# Share of In replaced by Ga needed for a given mean nearest-neighbour distance in BaNaIn3P4 (P-43m)

For BaNaIn3P4 (P-43m), the aim is to locate the share of In replaced by Ga at which the mean nearest-neighbour distance equals 2.6232 Å within 0.0050 Å. The runs below were done with PBE in VASP 6.6.1. For this question the available runs cover 0, 33.3, 66.7 and 100 % only.

The search begins at 0 %, where the result is 2.6948 Å.

Too high at the extreme setting, so the next run moves inward. At 33.3 % the result is 2.6462 Å.

Since the target has not yet been reached, the search continues in the same direction to 66.7 %, where the result is 2.6221 Å.

The result lies within the allowed deviation from the target, so the search ends after three runs.